# Search over share of Cl replaced by Br for a target volume per atom of ZrHfCl8 (P2)

This search looks for the share of Cl replaced by Br at which ZrHfCl8 (P2) reaches a volume per atom of 31.8 Å³, within 0.2 Å³. I ran the calculations with PBE+D3(BJ) in VASP 6.6.1. I can only run calculations at the following settings: 0, 25, 50, 87.5 and 100 %.

At 100 %, the first result was 32.2 Å³. I started at the end of the available range and got a value that was too high. That leaves only the settings on one side, and I continued with 50 %, which gave 30.0 Å³.

A straight line through the last two runs reaches the target at about 91 %. The nearest available setting is 87.5 %, which gave 31.8 Å³. The result lies within the tolerance of the target, so no further runs are needed.